Which of these 12 films that contain selenium has an ionisation energy of 3.58 eV, within 0.08 eV? We'll check them one by one, using LDA in GPAW.

First, the mean nearest-neighbour distance of each candidate. These come from earlier calculations.

| candidate | crystal structure | film | mean nearest-neighbour distance (Å) |
|---|---|---|---|
| Cd3Se2S(10-10) | – | 11 Å, S at the surface | 2.499 |
| Zn2SeS(11-20) | P3m1 | 3.8 Å | 2.256 |
| GaCuSe2(110) | I-42d | 3.9 Å | 2.324 |
| Pb3TeSeS(11-20) | P3m1 | 6.4 Å | 2.741 |
| BiSeI(010) | Pnma | 6.3 Å | 2.785 |
| K2Se3(110) | Cmc2_1 | 17.9 Å | 2.717 |
| K2Se(111) | antifluorite | 17.2 Å | 3.218 |
| NaNbSeS(11-20) | P-6m2 | 8.5 Å | 2.518 |
| MgSnSeS(11-20) | R3m | 7.8 Å | 2.510 |
| ZnSe(110) | zinc blende | 5.9 Å | 2.363 |
| GaCu2BSe4(100) | I-4 | 10.7 Å | 2.146 |
| GeSe2(010) | Fdd2 | 9.7 Å | 2.362 |

Earlier results for films that contain selenium show a pattern. Those with a larger mean nearest-neighbour distance mostly have a lower ionisation energy. We use that to pick the next candidate.

1. First candidate: ZnSe(110). Result: 5.80 eV.
2. The value is too high, so we move to a larger mean nearest-neighbour distance. We take K2Se(111) (3.218 Å) and get 3.61 eV.

Good. This is the crystal we wanted.